We looked for the biaxial strain in the (111) plane at which the strain normal to the plane of Nb (bcc) comes to -1.760 %, allowing a tolerance of 0.300 %. Each run used EAM in LAMMPS. Bear in mind that we can only look at -2.4, -1.2, +1.2 and +2.4 %, since those are the settings for which runs can be done here.

A first calculation at -1.2 % yields 1.680 %.

The value so far is too high. Since a crystal that is stretched in a plane usually gets thinner across it, the next setting to try is +1.2 %, which gives -1.619 %. That is close enough to the target of -1.760 %, and the search ends.